Our aim was to identify, among 16 crystals of space group Cm, a crystal with a transverse speed of sound of 1.81 km/s to within 0.09 km/s. Each candidate's transverse speed of sound was calculated in turn with SevenNet-0 in SevenNet.

As a starting point, the mean nearest-neighbour distance of each candidate, obtained in earlier calculations, is given in the table below.

| candidate | mean nearest-neighbour distance (Å) |
|---|---|
| GaIn5As5P | 2.56 |
| Al2Se2S | 2.34 |
| AlGaInN3 | 1.97 |
| AlGaInSb3 | 2.72 |
| MgZnGe2O6 | 1.82 |
| LuGaO3 | 1.89 |
| TaVCdO6 | 1.87 |
| Ga3InSb2As2 | 2.57 |
| Lu2HfSiO7 | 1.85 |
| Mg3ScAl3In2O12 | 1.96 |
| AlGaInP3 | 2.41 |
| Al2Ga9InN12 | 1.95 |
| AlGaInAs3 | 2.51 |
| Zr2HfNbO8 | 2.06 |
| Mg3Sc2Al3InO12 | 1.95 |
| MgZnCd3O5 | 2.07 |

Earlier results for crystals of space group Cm show that those with a larger mean nearest-neighbour distance mostly have a lower transverse speed of sound, and this was used to guide the choice of candidates.

1. We began with Mg3ScAl3In2O12 and obtained a transverse speed of sound of 3.76 km/s.
2. With the value above the target, we moved to Ga3InSb2As2, whose mean nearest-neighbour distance of 2.57 Å is larger, and found 1.82 km/s.

The search therefore stopped with this crystal as the one being looked for.